The target is a mean nearest-neighbour distance of 2.760 Å for HgTe (zinc blende), within 0.020 Å. The setting to vary is share of Hg replaced by Zn. Each run uses PBEsol in Quantum ESPRESSO. The settings at which a calculation may be performed are restricted to 0, 25, 50, 75 and 100 %.

The first result is 2.628 Å. It comes from the run at 100 %.

The first run used a setting at one end of the range. Its result was too low. Only settings on one side remain. The next run uses 50 %. It gives 2.688 Å.

The direction was right. The step was too short. So 0 % is next, and it gives 2.826 Å.

Draw a straight line through the last two results. It meets the target near 24 %. The closest setting is 25 %, which gives 2.715 Å.

Between 0 % and 25 % there is no other setting. The target, 2.760 Å, falls between their results. Neither is close enough. The best result is 2.715 Å, from 25 %. Interpolating linearly gives an estimate of about 15 %.